The question is at which biaxial strain in the (100) plane the density of Ca3Zr3Sn2C2 (P-4m2) reaches 5.11 g/cm³, within 0.01 g/cm³. I answer it with SevenNet-0 calculations in SevenNet 0.13.0. For this check, calculations are possible at -1, -0.5, 0, +0.5 and +1 % only, and I cannot add intermediate settings.

My first setting was 0 %, which gives 5.17 g/cm³. Status: the value is too high. From physics, stretching a crystal usually lowers its density. I therefore ran +1 % next, which returned 5.11 g/cm³. The result is within tolerance of the target, so no further runs are needed. Total: two runs.